A search among crystals of space group I-42d for a chosen band gap

The search covered 10 crystals of space group I-42d, and the aim was a band gap of 3.638 eV, within 0.100 eV. The band gap was obtained for each candidate in turn with PBE in Quantum ESPRESSO.

For each candidate, the mean nearest-neighbour distance was available from previous calculations, as the table shows.

```
candidate  mean nearest-neighbour distance (Å)
MgSiN2                                  1.8503
BeSiN2                                  1.7606
LiPN2                                   1.7650
AgBS2                                   2.1086
InAgS2                                  2.5241
CuSnP2                                  2.3505
GeSe2                                   2.4013
KNiO2                                   2.0720
SiO2                                    1.6268
MnCdSe2                                 2.5620
```

For crystals of space group I-42d, earlier work had found that the band gap tended to be smaller when the mean nearest-neighbour distance was larger. This served as a guide in choosing candidates. A first calculation, for MgSiN2, gave a band gap of 3.480 eV. Too low a value led to BeSiN2, whose mean nearest-neighbour distance of 1.7606 Å was smaller. The calculation gave 3.570 eV. It was thus the crystal that had been looked for, with a result matching the target of 3.638 eV.